Question: which of 8 crystals that contain germanium reaches a band gap of 3.12 eV, to within 0.10 eV? Candidates are run one after another with r2SCAN+D3(BJ) in GPAW. Before these calculations, all structures had been relaxed with PBEsol. For each candidate, the mean atomic mass is already available:

```
candidate     structure  mean atomic mass (u)
BaGe3          P6_3/mmc                    89
Zn2SiGeN4            Pc                    36
Ge3C              P-4m2                    57
Ge2SnN4             R3m                    46
Ga2SiGeO7            Cm                    32
In2SiGeO7            Cm                    40
Cs2Ge2Br3Cl3         Cm                    76
GeO2             P3_221                    35
```

Since earlier results for crystals that contain germanium show a higher mean atomic mass mostly going with a smaller band gap, the search follows that pattern when choosing candidates. We start with Ga2SiGeO7, which gives 3.47 eV. That is too high, so next comes a crystal with a higher mean atomic mass: Zn2SiGeN4, at 36 u. It gives 3.22 eV. That fits, so the search stops with this crystal.